Pressure and the change in volume per atom of Al (fcc)

EAM calculations in LAMMPS locate the pressure that gives Al (fcc) a change in volume per atom of -7.18 %, within 0.30 %. The setup permits calculations at 1.5, 3, 4.5 and 6 GPa and at no other settings.

Starting at 3 GPa, the result is -3.71 %. The value exceeds the target. A single run gives no direction, so we try 6 GPa next and get -7.18 %. This is close enough to -7.18 % to meet the tolerance, so no further runs follow.